The question is simple: for which pressure does the lattice parameter a of CuBiO2 (P3m1) come to 3.93 Å, within a margin of 0.01 Å? Calculations with PBE in VASP 6.6.1 supply the answer. Only certain settings are open to the calculations here, namely 0, 4, 8 and 16 GPa.

The opening run is made at 0 GPa and returns 3.98 Å. Because pressure usually shortens the lattice parameters, a value that is too high points towards 4 GPa. Running that setting yields 3.93 Å. That lies within the tolerance, and no further runs are needed.